**Selection from crystals with the zinc-blende structure by lattice parameter a**

The question was which of 11 crystals with the zinc-blende structure has a lattice parameter a of 5.23 Å, within 0.10 Å. The lattice parameter a was calculated with CHGNet 0.3.0 in the chgnet package, for one candidate at a time.

The mean atomic mass is already known for every candidate and is listed below:

| candidate | mean atomic mass (u) |
|---|---|
| GdO | 86.62 |
| CdTe | 120.00 |
| CuCl | 49.50 |
| BeSe | 43.99 |
| BP | 20.89 |
| SiSn | 73.40 |
| GaBi | 139.35 |
| BeO | 12.51 |
| MgTe | 75.95 |
| GaAs | 72.32 |
| CuBr | 71.72 |

Earlier results for crystals with the zinc-blende structure show that those with a higher mean atomic mass mostly have a larger lattice parameter a, and this was used to guide the choice of candidates.

The first calculation was done for BP and gave a lattice parameter a of 4.54 Å. To bring the result up, CuCl was taken next, as its mean atomic mass of 49.50 u is higher. It gave 5.40 Å. A straight line through the last two results puts the target at a mean atomic mass of about 43.84 u. Of the candidates left, BeSe comes nearest (43.99 u), and it gave 5.17 Å. With this value the target of 5.23 Å is reached within the tolerance, and this crystal was taken as the answer after three runs.